## Finding a crystal with a chosen formation energy among crystals that contain gallium

I look for a formation energy of −1.192 eV/atom, within 0.040 eV/atom, among 12 crystals that contain gallium. Each candidate is calculated separately with PBE in ABINIT 10.8.3. The table gives the known mean atomic mass of every candidate.

| candidate | structure | mean atomic mass (u) |
|---|---|---|
| Al3GaB2As6 | Cm | 51.82 |
| Ga3InP4 | R3m | 55.99 |
| GaAl3N4 | Cm | 25.84 |
| Ga2In4As3N3 | Cm | 72.13 |
| AlGaInP3 | P3m1 | 50.74 |
| AlGa2P3 | C222 | 43.23 |
| ZnGa2Pt | P-3m1 | 99.98 |
| GaB3P4 | P-43m | 28.26 |
| YAl4GaN6 | Cm | 29.22 |
| Ga2Cu2Pt | R3m | 92.32 |
| Al2GaN3 | Cm | 27.62 |
| GaIn2As2N | P3m1 | 77.20 |

I rely on a trend seen in earlier results for crystals that contain gallium: a higher mean atomic mass usually means a higher formation energy.

1. The first calculation, for AlGa2P3, gives −0.496 eV/atom.
2. That is above the target. Next is GaAl3N4, with a lower mean atomic mass of 25.84 u. Result: −1.165 eV/atom.

That is the crystal sought. I needed two runs to find it.